For NiSbS3 (C2/m), the pressure was varied to bring the volume per atom to 19.324 Å³, within 0.060 Å³. Each run was an rVV10 calculation in the unnamed plane-wave code. We were able to run the calculations at 0, 1.5, 3 and 4.5 GPa and at no other settings.

The first run, at 0 GPa, gave 20.228 Å³.

At this point the value was too high. From physics, pressure lowers the volume per atom. Following this, 3 GPa was run next and gave 19.345 Å³. This was within the tolerance of the target, so the search ended.